### Data on In2AsN (R3m): strain along [0001] under uniaxial stress and the resulting volume per atom

Runs with PBEsol in VASP 6.6.1 are used to find the strain along [0001] under uniaxial stress at which In2AsN (R3m) has a volume per atom of 21.202 Å³, to within 0.020 Å³. Calculations are available only at the following settings: -2, -1, 0, +1 and +2 %.

The first setting tried is 0 %, and the value there is 21.233 Å³.

Because stretching a crystal usually gives it more volume, a value that is too high points the search towards -1 %, where the result is 21.152 Å³. Between the adjacent settings -1 % and 0 % the result passes through the target of 21.202 Å³, but neither value is within the tolerance, so no setting is found. Of the two, 0 % comes closest, at 21.233 Å³. By linear interpolation the target corresponds to approximately -0.4 %.